### Search over pressure for a wanted Grüneisen parameter of BP (zinc blende)

It was to be found at which pressure the Grüneisen parameter of BP (zinc blende) comes to 0.694, within 0.009. For this, calculations were run with PBEsol in Quantum ESPRESSO. No runs can be made at settings other than 0, 5, 10 and 20 GPa.

A value of 0.598 was obtained from the first run, at 10 GPa. Too low a value was obtained, and one run does not show which way to go. A second run at 20 GPa gave 0.516. By a linear estimate through the last two runs, about -1.7 GPa would be needed. At 0 GPa, the nearest setting available, 0.688 was obtained. This lies within the tolerance, and the search was stopped after three runs.

All runs described above are listed below in the order in which they were made.

| pressure (GPa) | Grüneisen parameter at 300 K |
|---|---|
| 10 | 0.598 |
| 20 | 0.516 |
| 0 | 0.688 |